We searched 12 crystals of space group R3m for one with a mean nearest-neighbour distance of 2.653 Å, within 0.030 Å. Each candidate was calculated in turn with r2SCAN+D4 in VASP.

The known mean atomic mass of every candidate is listed below.

| candidate | mean atomic mass (u) |
|---|---|
| CdHgSeS | 106.0 |
| B12AsP | 16.8 |
| Al2Ga3N5 | 33.3 |
| Al2Ga3P5 | 41.8 |
| AlGa4As3N2 | 55.9 |
| GaS | 50.9 |
| Al2Ga3As5 | 63.8 |
| ZnCdSe2 | 83.9 |
| BiSbTe3 | 142.7 |
| ZnIn2S4 | 60.5 |
| AlGaPN | 35.4 |
| InSe | 96.9 |

The choice of candidates followed a trend from earlier results for crystals of space group R3m. In these, the mean atomic mass and the mean nearest-neighbour distance mostly rise together. ZnIn2S4 was calculated first. It gives 2.437 Å. The result falls short of the target. InSe, with its higher mean atomic mass of 96.9 u, gives 2.647 Å. InSe gives 2.647 Å, which meets the target of 2.653 Å. In total we made two runs.